## Searching crystals that contain aluminium for a target minimum direct gap

Among 15 crystals that contain aluminium, we look for one with a minimum direct gap of 0.60 eV, to within 0.10 eV. Candidates are calculated one after another with WC in Quantum ESPRESSO. Earlier calculations give the volume per atom of each candidate:

| candidate | volume per atom (Å³) |
|---|---|
| AlInAs2 (P-4m2) | 25.24 |
| LaScAl2O6 (R32) | 10.26 |
| InAlSb2 (P-4m2) | 31.71 |
| AlInAsP (P3m1) | 24.11 |
| AlSb (wurtzite) | 29.13 |
| GaAlSb2 (P-4m2) | 28.81 |
| AlGaCu2O4 (P-3m1) | 10.45 |
| AlInCu2O4 (P2/m) | 11.71 |
| La2ScAlO6 (R-3) | 11.94 |
| GaAlN2 (P-4m2) | 10.96 |
| GaAlAs2 (P-4m2) | 22.85 |
| Al2SbAs (P3m1) | 25.93 |
| AlCuO2 (P6_3/mmc) | 9.99 |
| GaAlP2 (P-4m2) | 20.29 |
| LuAlP2 (P3m1) | 24.38 |

The choice of candidate rests on a trend from earlier results for crystals that contain aluminium. Those with a larger volume per atom mostly show a smaller minimum direct gap.

First comes Al2SbAs, whose minimum direct gap is 0.38 eV.

This is too low, so the next candidate has a smaller volume per atom: LuAlP2, at 24.38 Å³. It gives 1.72 eV.

From a straight line through the two latest results, the target lies at a volume per atom of roughly 25.68 Å³. We take AlInAs2, with 25.24 Å³, and obtain 0.67 eV.

This is the crystal sought. It was found after three runs.